**Finding the biaxial strain in the (001) plane that gives Mg3CdSe2S2 (Cmm2) a target volume per atom**

The search looks for the biaxial strain in the (001) plane that brings the volume per atom of Mg3CdSe2S2 (Cmm2) to 24.951 Å³ within 0.010 Å³, using PBEsol calculations in VASP. The available settings are -0.75, 0, +0.75 and +1.5 %. Runs at other settings are not possible.

The search starts at 0 % with a result of 24.781 Å³.

The current value is too low. Since stretching a crystal usually gives it more volume, the next run uses +0.75 %, which gives 24.874 Å³.

A straight line through the last two runs reaches the target at about +1.37 %. The nearest available setting, +1.5 %, gives 24.953 Å³.

The result lies within the tolerance of the target, and the search stops after three runs.